**Setting the density of SrO (rock salt) by pressure**

Which pressure gives SrO (rock salt) a density of 5.81 g/cm³? A deviation of up to 0.04 g/cm³ is accepted. The density is calculated with SCAN in VASP 6.6.1. Calculations can be done for 0, 5, 10 and 20 GPa and for no other setting.

Start at 0 GPa. This gives 5.01 g/cm³.
Current value: too low. Because pressure raises the density, we move to 10 GPa. Result: 5.46 g/cm³.
By a linear estimate, the target lies at about 17.8 GPa. The closest available setting is 20 GPa, and it gives 5.82 g/cm³.
Close enough to the target of 5.81 g/cm³. The search ends after three runs.

Below is every run so far, listed in order of execution.

| pressure (GPa) | density (g/cm³) |
|---|---|
| 0 | 5.01 |
| 10 | 5.46 |
| 20 | 5.82 |